The question is at which share of Mg replaced by Ti the Young's modulus of MgB2 (P6/mmm) reaches 367.2 GPa, within 20.0 GPa. Calculations with PBEsol in VASP 6.6.1 are used to answer it. Runs can be carried out at 0, 25, 50, 75 and 100 %, and at no other setting.

The search begins at 0 %, which yields 295.9 GPa. The opening run, at an outermost setting, returned a value below the target. All remaining candidates lie on one side of it. The search continues with 25 %, which gives 353.9 GPa. This meets the target of 367.2 GPa within the tolerance. Two runs were needed in total.